Screening crystals of space group R3 that contain oxygen for a target transverse speed of sound

This search examines 15 crystals of space group R3 that contain oxygen for a transverse speed of sound of 1.9 km/s, with a tolerance of 0.1 km/s. Each candidate is calculated individually with SevenNet-0, using SevenNet. The candidates are listed below together with their mean atomic mass, which is known beforehand.

\begin{tabular}{lr}
\hline
candidate & mean atomic mass (u) \\
\hline
GaCuSn2O6 & 46.7 \\
Sc2Al3GaIn2O12 & 33.1 \\
ScAl3O6 & 22.2 \\
In3SbO6 & 56.2 \\
Sc2GaInO6 & 37.0 \\
Lu2ScAlO6 & 51.8 \\
La2TiBiO6 & 63.1 \\
AlGa2InO6 & 37.7 \\
Na5Li3HfO6 & 27.4 \\
ScGa3O6 & 35.0 \\
ScIn3O6 & 48.5 \\
Li2NbAsO6 & 27.8 \\
Mg2HfSiO6 & 35.1 \\
LaScAlBiO6 & 51.6 \\
GaIn2BiO6 & 60.4 \\
\hline
\end{tabular}

In earlier results for crystals of space group R3 that contain oxygen, the crystals with a higher mean atomic mass mostly have a lower transverse speed of sound. The search makes use of this.

ScIn3O6 is calculated first. Its transverse speed of sound is 3.0 km/s. Since the result is too high, the search moves to a higher mean atomic mass. The candidate La2TiBiO6, whose mean atomic mass is 63.1 u, gives 1.9 km/s. The search among the crystals is therefore complete, with this crystal meeting the target of 1.9 km/s.